Task: among 10 crystals that contain antimony, find one whose band gap is 0.49 eV, within 0.04 eV. Candidates are computed one after another. We use LDA (VWN) in FLEUR MaX-R8.1. The structures used here come from a relaxation with PBEsol. The mean atomic mass is known for all candidates. The table gives it.

\begin{tabular}{lrr}
\hline
candidate & structure & mean atomic mass (u) \\
\hline
La2Sb & I4/mmm & 133.2 \\
K2Mg2SbAs & Imma & 53.9 \\
Al2In2Sb3As & Amm2 & 90.5 \\
AlSb & zinc blende & 74.4 \\
CsRbAgSbCl6 & F-43m & 66.1 \\
Mn3Ni2PtSb3 & P3m1 & 93.6 \\
B3SbP2 & I-4m2 & 36.0 \\
CaAuSb & P6\_3/mmc & 119.6 \\
K2Be2SbAs & P-6m2 & 48.8 \\
BaSrBi3Sb3 & P-4m2 & 152.1 \\
\hline
\end{tabular}

The choice rests on earlier results for crystals that contain antimony. There, a higher mean atomic mass mostly comes with a smaller band gap. We start with Mn3Ni2PtSb3. The result is 0.00 eV. The result lies below the target. So we move to a lower mean atomic mass. K2Be2SbAs, with 48.8 u, gives 0.47 eV. That is the crystal we wanted. The search took two runs.